Finding a target effective hole mass among crystals that contain gallium

The goal is a crystal with an effective hole mass of 0.20 mₑ. A deviation of up to 0.01 mₑ is accepted. There are 15 crystals that contain gallium to choose from. We calculate them one by one with LDA in GPAW. The geometries come from an earlier relaxation with r2SCAN+D3(BJ).

The following table lists the band gap of the candidates. All values come from earlier calculations.

| candidate | structure | band gap (eV) |
|---|---|---|
| GaInSe2 | P-3m1 | 0.3 |
| GaInS2 | P6_3mc | 0.8 |
| Ga7InSe7S | P3m1 | 0.7 |
| GaIn3Se3S | Pm | 0.3 |
| GaInS2 | C2/m | 0.9 |
| Ga3InSe4 | P3m1 | 0.5 |
| Ga6Se5S | Cm | 0.8 |
| Ga4Se3S | Cm | 0.9 |
| GaIn3Se3S | Cm | 0.4 |
| GaIn3S4 | Pm | 0.7 |
| GaSe | R3m | 0.7 |
| GaInSeS2 | Cmc2_1 | 1.2 |
| Ga6Te2Se3S | Cm | 0.7 |
| Ga2SeS | C2/m | 1.0 |
| Ga6TeSe5 | Cm | 0.6 |

Earlier work on crystals that contain gallium shows a trend. A larger band gap mostly comes with a larger effective hole mass. The next candidate is chosen with this in mind.

The first candidate is Ga7InSe7S. Its effective hole mass comes out at 0.23 mₑ.

The value exceeds the target. A smaller band gap is called for. Ga6TeSe5 has 0.6 eV and gives 0.20 mₑ.

This is the crystal that was sought.